We look for the pressure that brings the minimum direct gap of AsS (C2/c) to 1.034 eV within 0.020 eV, using rev-vdW-DF2 in VASP 6.6.1. The set of possible settings consists of 0, 1.5, 3 and 4.5 GPa and nothing in between.

We start at 0 GPa and obtain 1.468 eV. We start at the end of the available settings, and the value comes out too high. The remaining settings all lie on one side, so we take 1.5 GPa next and find 1.245 eV. The linear estimate from the last two runs points to about 2.9 GPa. We run at 3 GPa, the closest available setting, and obtain 1.122 eV. A straight line through the last two runs reaches the target at about 4.1 GPa. The nearest available setting, 4.5 GPa, gives 1.038 eV. This matches the target 1.034 eV within the tolerance, so no further run is needed. The search uses four runs.